The task: find the biaxial strain in the (10-10) plane at which AlAgS2 (P3m1) has a minimum direct gap of 1.75 eV, to within 0.01 eV. Each run is a PBEsol calculation in VASP. Keep in mind that runs can be done at -1, -0.5, 0, +0.5 and +1 % and nowhere in between.

The search begins at 0 %, which gives 1.89 eV.

We are too high, and a single run says nothing about the direction. So we also run at +0.5 %, which gives 1.82 eV.

A linear estimate from the last two runs points to about +1.00 %, so we run at +1 %, the closest setting, and get 1.76 eV.

This meets the target within the tolerance, and the search ends.